## Finding a crystal with a given ionisation energy among single layers

The aim is to find which of 10 single layers has an ionisation energy of 6.67 eV, within 0.08 eV. The ionisation energy is calculated with PBEsol in Quantum ESPRESSO, one candidate at a time. The crystal structures used here had been relaxed beforehand with PBE+D3(BJ).

For each candidate, the band gap has been computed before. The following table lists these values.

```
candidate  band gap (eV)
ZrNCl                1.9
TiS3                 0.2
TaVO5                1.9
ZrSnS4               0.2
HfNCl                2.4
MoSe2                1.6
PtSe2                1.3
SI2O6                2.1
WSe2                 1.6
PtSnSe4              0.8
```

Earlier results for single layers show that those with a larger band gap mostly have a higher ionisation energy. This trend guides the choice of the next candidate.

1. The search starts with WSe2. Its calculated ionisation energy is 5.12 eV.
2. The value is below the target. The next candidate therefore has a larger band gap: HfNCl, at 2.4 eV, gives 6.69 eV.

This crystal is therefore the one that was looked for, and the search ends here.